Target: a density of states near the Fermi level of 0.73 states/eV per atom (tolerance 0.01 states/eV per atom) for TaSi2 (P6_222), adjusted through the thickness of a film with (0001) faces. Method: PBE, Quantum ESPRESSO. Calculations are available only at 6.6, 8.8, 11 and 13.2 Å.

The initial calculation at 6.6 Å yields 0.86 states/eV per atom. A value that is too high at the very end of the range leaves only the settings on one side to be tried, and the search accordingly moved to 8.8 Å, where the result was 0.76 states/eV per atom. The target has not yet been reached in this direction. A run further on, at 13.2 Å, gives 0.66 states/eV per atom. The target is bracketed by the runs at 8.8 Å and 13.2 Å. A run at 11 Å, between them, yields 0.74 states/eV per atom. This value lies within the tolerance of the target, and the search stops here.